The aim here is to find the biaxial strain in the (010) plane at which LaGaO3 (Imma) has a band gap of 3.383 eV to within 0.010 eV. We address this with PBEsol in the unnamed plane-wave code. Runs are available at -0.75, 0, +0.75 and +1.5 % and at no other settings.

At 0 %, the starting point, the result is 3.475 eV. The result is above the target, but from one run the direction to take is unclear. A run at -0.75 % gives 3.550 eV. From a straight line through the last pair of results, the target should be reached near +0.92 %. The nearest setting available to us is +0.75 %, and it yields 3.386 eV. That result lies within the tolerance, and no further runs were needed. The search took three runs in total.